## Selecting crystals of two elements by minimum direct gap

Among 12 crystals of two elements, the target is a minimum direct gap of 3.47 eV to within 0.10 eV. Calculations use optB88-vdW in SIESTA and treat one candidate at a time. The geometries come from a prior relaxation with PBEsol. The following table gives the known mean atomic mass of every candidate.

```
candidate  structure  mean atomic mass (u)
Y2O3         P-42_1c                    45
Hf3N4          Fd-3m                    84
Cr2O3           R-3c                    30
TiO2            Pnma                    27
SiC              R3m                    20
BaSi2           Pnma                    64
Ge3N4         P6_3/m                    39
SiO2            Ima2                    20
GaP         wurtzite                    50
GeTe             R3m                   100
Ge3N4          Fd-3m                    39
HfO2          P2_1/c                    70
```

Earlier results for crystals of two elements show that those with a higher mean atomic mass mostly have a smaller minimum direct gap. This guides the choice of candidates.

Candidate 1, GeTe, yields 0.52 eV. Since the value is below the target, the next candidate has a lower mean atomic mass: GaP at 50 u, giving 1.40 eV. Below target, so the search moves to SiO2, with a lower mean atomic mass (20 u), and obtains 6.48 eV. The result exceeds the target. Moving to a higher mean atomic mass, we take Y2O3 (45 u), which gives 3.51 eV. This crystal fits the requirement within the tolerance, which completes the search after four runs.